Selecting a crystal by volume per atom among crystals of space group R-3m

The aim is to find, among 16 crystals of space group R-3m, one with a volume per atom of 31.2 Å³, within 0.6 Å³. Candidates are calculated one at a time with r2SCAN in VASP. For every candidate, the mean atomic mass is known in advance:

| candidate | mean atomic mass (u) |
|---|---|
| Pb5Te2Se3 | 152.8 |
| PtGeO2 | 74.9 |
| NaScO2 | 25.0 |
| Y3AlN4 | 43.7 |
| NaInSe2 | 73.9 |
| NaSbN2 | 43.2 |
| Sc2Al2InN5 | 32.9 |
| TiCrC2 | 31.0 |
| YAgO2 | 57.2 |
| HfVN2 | 64.4 |
| CoNi2RuSi8 | 41.8 |
| LuOF | 70.0 |
| LiIn | 60.9 |
| Ti2Nb3N5 | 44.4 |
| Hf3Ti4N7 | 58.9 |
| LaCdPO | 74.6 |

The choice is guided by earlier results for crystals of space group R-3m: those with a higher mean atomic mass mostly have a larger volume per atom.

For the first candidate, Hf3Ti4N7, the result is 10.4 Å³.

Pb5Te2Se3 follows, as its mean atomic mass of 152.8 u is higher and the last result was too low. The result is 31.6 Å³.

The search is complete, since this crystal's result is within the tolerance.